For SiGe (wurtzite), the thickness of a hydrogen-capped film with (10-10) faces that gives an electron affinity of 3.373 eV, within 0.007 eV, is sought with AM05 calculations in SIESTA. Structural relaxation used a different method, PBEsol. The search is limited to runs at 6.8, 10.1, 13.5 and 16.9 Å.

The first run, at 16.9 Å, gives 3.444 eV. The first run used the extreme setting and gave a value that is too high, so only settings on one side remain. The next is 10.1 Å, which gives 3.373 eV. The result lies within tolerance, and the search is complete after two runs.